### Finding a crystal with a given Young's modulus among crystals that contain calcium

It was to be found which of 11 crystals that contain calcium reaches a Young's modulus of 55.12 GPa, within 5.00 GPa. For this, the candidates were calculated one at a time with MACE-MPA-0, using MACE.

The table below gives the mean nearest-neighbour distance for each candidate, as obtained in earlier calculations.

| candidate | structure | mean nearest-neighbour distance (Å) |
|---|---|---|
| SrCaZr2O6 | Cmmm | 2.20 |
| Sr3CaAs2H2 | Fmmm | 2.66 |
| BaSr2CaSb2O | I4mm | 2.83 |
| Ca4SbPO | I4mm | 2.59 |
| Ca3PbO4 | C2/m | 2.41 |
| BaCaHf2O6 | P4mm | 2.18 |
| BaSr2Ca3Hg4 | Pm | 3.32 |
| SrCa2BiP | P4/mmm | 2.93 |
| BaCa3O4 | C2/m | 2.41 |
| Sr3Ca5 | I4/mmm | 4.05 |
| Ca8ZnCdO10 | R-3m | 2.38 |

For crystals that contain calcium, a larger mean nearest-neighbour distance has been found in earlier results to go mostly with a lower Young's modulus. The choice was guided by this.

1. The first candidate taken was Ca3PbO4, and its Young's modulus came out as 145.27 GPa.
2. To bring the result down, BaSr2Ca3Hg4 was taken next, as its mean nearest-neighbour distance of 3.32 Å is larger. It gave 28.25 GPa.
3. The last two results, joined by a straight line, reach the target at a mean nearest-neighbour distance of about 3.11 Å. The candidate nearest to this, SrCa2BiP (2.93 Å), gave 21.43 GPa.
4. Against the rule of thumb, SrCa2BiP took the result further from the target. Evidently the mean nearest-neighbour distance is not the only thing that matters, and the search went on. To bring the result up, Sr3CaAs2H2 was taken next, as its mean nearest-neighbour distance of 2.66 Å is smaller. It gave 61.62 GPa.
5. Too high a result was obtained, and the next candidate, BaSr2CaSb2O, was picked for its larger mean nearest-neighbour distance of 2.83 Å. Its result is 54.38 GPa.

This crystal is therefore the one that was looked for, and the search was ended there.